At which biaxial strain in the (0001) plane does the minimum direct gap of WMoTe2S2 (P3m1) come to 1.905 eV, within 0.020 eV? Calculations with HSE06@PBE in GPAW answer the question. The crystal structures come from an earlier relaxation with PBE+D3(BJ). Runs exist only at the following settings: 0, +1.5, +3 and +4.5 %.

Starting at +4.5 %, the calculation gives 1.519 eV. A value that is too low at the outermost setting leaves only one direction open. The search therefore tries +3 % next and obtains 1.645 eV. Drawing a straight line through the last two results, we expect the target at about −0.1 %. The run at 0 %, the nearest option, yields 1.916 eV. This value falls within the tolerance of the target, so the search ends here after three runs.